The question is which biaxial strain in the (0001) plane gives BaTiO3 (R3m) a volume per atom of 13.1 Å³, within 0.1 Å³. It was answered by calculations with PBE in VASP 6.6.1. Bear in mind that we can only look at -2, -1, 0, +1 and +2 %, since those are the settings for which runs can be done here.

A first calculation at +2 % yields 14.0 Å³. The value so far is too high. Since stretching a crystal usually gives it more volume, the next setting to try is 0 %, which gives 13.5 Å³. From the last two runs, a linear estimate places the target at about −1.6 %. At −2 %, the closest available setting, the result is 13.1 Å³. This is within the tolerance of the target, so the search stops here after three runs.

For reference, here are the runs from this entry in the order in which they were done.

```
strain (%)  volume per atom (Å³)
2                           14.0
0                           13.5
−2                          13.1
```